At which pressure does the volume per atom of W3MoSe12 (P4) come to 24.2 Å³, within 0.2 Å³? Calculations with PBE+D3(BJ) in the unnamed plane-wave code answer this. Calculations can be carried out for 0, 1, 2 and 4 GPa only, and at no other setting.

The search starts at 0 GPa, which gives 27.7 Å³. Pressure lowers the volume per atom. With the value too high, this points to 2 GPa as the next setting. Result: 25.5 Å³. A straight line through the last two runs reaches the target at about 3.2 GPa. The nearest available setting is 4 GPa, which gives 24.2 Å³. This is within tolerance of the target, and the search ends.